The target is a band gap of 0.69 eV, within 0.07 eV, among 11 crystals of space group P-4m2. The band gap is obtained for one candidate at a time from LDA calculations in FLEUR. The calculations were performed on structures relaxed beforehand with PBE.

The mean atomic mass of each candidate is already known and is listed below.

| candidate | mean atomic mass (u) |
|---|---|
| GaIn3As2P2 | 78.25 |
| MgZnO2 | 30.42 |
| Cu3Ag3N2 | 67.78 |
| Ca2Sn3Pb3 | 132.24 |
| MgHgS2 | 72.25 |
| TiGeO4 | 30.75 |
| Si7Ge | 33.65 |
| HfSiC2 | 57.65 |
| Al2SbAs | 62.66 |
| GaAlAs2 | 61.64 |
| Ga2SbAs | 84.03 |

The choice is guided by earlier results for crystals of space group P-4m2, in which those with a higher mean atomic mass mostly have a smaller band gap. Starting with TiGeO4, the calculation gives a band gap of 1.83 eV. The result lies above the target. Moving to a higher mean atomic mass, the next candidate is GaIn3As2P2, at 78.25 u, and it gives 0.00 eV. A straight line through the last two results puts the target at a mean atomic mass of about 60.34 u. GaAlAs2 comes nearest among those left, at 61.64 u. It gives 0.65 eV. Having reached the target after three runs, the search ends with this crystal.